Task: find the strain along [001] under uniaxial stress that gives MnFe2Ni6Pd3 (Pm) a density of 9.252 g/cm³, within 0.004 g/cm³. The answer comes from MACE-MPA-0 calculations done in MACE. The search is limited to the settings -1.5, -0.75, 0, +0.75 and +1.5 %, since runs are possible there and nowhere else.

The first run, at 0 %, gives 9.224 g/cm³. The current result is too low, and stretching a crystal usually lowers its density. The search therefore continues with -0.75 %, which gives 9.244 g/cm³. That step went the right way, though not far enough. A run at -1.5 %, further in the same direction, gives 9.265 g/cm³. The target of 9.252 g/cm³ falls between two neighbouring settings, -1.5 % and -0.75 %. Neither result is close enough. The closer of the two is -0.75 %, which gives 9.244 g/cm³. Drawing a straight line between the results, the target corresponds to about -1.04 %.